Matching a target density among crystals that contain tin

The task is to find, among 13 crystals that contain tin, one with a density of 2.652 g/cm³ ± 0.200 g/cm³. Candidates are calculated one by one with PBEsol in GPAW.

Known beforehand is the mean atomic mass of every candidate:

| candidate | mean atomic mass (u) |
|---|---|
| SnPb3Se4 (Cmmm) | 132.02 |
| Na2AuSn (F-43m) | 90.41 |
| CaTiSnPbO6 (F-43m) | 50.98 |
| RbLaSn2S6 (P4/mmm) | 65.42 |
| TiSnS4 (Pc) | 49.14 |
| Si2Sn (I-4m2) | 58.29 |
| Ni3Au3Sn2 (P-6m2) | 125.55 |
| HfSi2GeSn2N8 (Pm) | 46.91 |
| Ta2SnPbS4 (P-6m2) | 102.01 |
| BaSnS3 (P6_3/mmc) | 70.44 |
| SiGeSn2O8 (R3m) | 38.84 |
| Si4GeSn3 (P-43m) | 67.64 |
| Cs2SnI3Cl3 (R3m) | 96.84 |

For crystals that contain tin, earlier results link mean atomic mass and density. A higher mean atomic mass usually comes with a higher density. The next candidate is chosen on this basis.

1. Ni3Au3Sn2 goes first and gives 13.225 g/cm³.
2. This is above the target. A candidate with a lower mean atomic mass is needed, and SiGeSn2O8 (38.84 u) is chosen. It gives 2.730 g/cm³.

This crystal meets the target of 2.652 g/cm³. The search stops here.